Calculations with PBE+D3(BJ) in ABINIT are used to identify the strain along [1-100] under uniaxial stress that brings the volume per atom of BeCl2 (CdI2 type) to 17.285 Å³, within 0.010 Å³. Results can be obtained at -1.6, -0.8, 0, +0.8 and +1.6 %, and at no other settings.

At +1.6 %, the first run produces a value of 17.485 Å³. The result so far is too high. The relation that stretching a crystal usually gives it more volume determines the side on which the search continues, and the calculation at 0 % yields 17.353 Å³.

Drawing a straight line through the two most recent runs gives an estimate of about -0.82 %. Of the available settings, -0.8 % lies nearest, and the run there gives 17.291 Å³. The result is therefore close enough to the target of 17.285 Å³, and the search ends after three runs.

The runs described above are listed in the following table in the order in which they were carried out.

```json
[
  {"strain (%)": 1.6, "volume per atom (Å³)": 17.485},
  {"strain (%)": 0, "volume per atom (Å³)": 17.353},
  {"strain (%)": -0.8, "volume per atom (Å³)": 17.291}
]
```